The biaxial strain in the (001) plane at which the band gap of Mg2ZnCl6 (C2/m) reaches 4.50 eV, within 0.02 eV, was determined from LDA calculations performed with GPAW 26.7.0. Prior to these calculations, all structures were relaxed at the PBE+D3(BJ) level. The available settings are restricted to -2, -1, 0, +1 and +2 %.

The search was started at 0 %, where 4.41 eV was found. The value was too low. To establish the direction of the change, a further run was carried out at +2 %, which gave 4.23 eV. The target is reached at about -1.0 % according to a straight line through the last two results. At -1 %, the closest available setting, 4.49 eV was found. Agreement within the tolerance was thereby reached after three runs, and the search was ended.